At which biaxial strain in the (0001) plane does the minimum direct gap of Mg2Zn3Hg3S8 (P3m1) come to 1.21 eV, within 0.01 eV? This is determined by calculations with HSE06@PBE in GPAW. Prior to these calculations, all structures had been relaxed with PBE. No settings other than -2, -1, 0, +1 and +2 % can be run.

Starting at -1 %, the result is 1.24 eV. This is too high, and the direction is not yet known. A second run at 0 % gives 1.28 eV.

By a linear estimate the target lies at about -1.8 %. The nearest setting, -2 %, is run next and gives 1.19 eV. Outcome: no setting found. The results for the neighbouring settings -2 % and -1 % enclose the target, 1.21 eV, but each lies outside the tolerance. Of the two, -2 % comes closest with 1.19 eV, and interpolating linearly gives the target at roughly -1.6 %.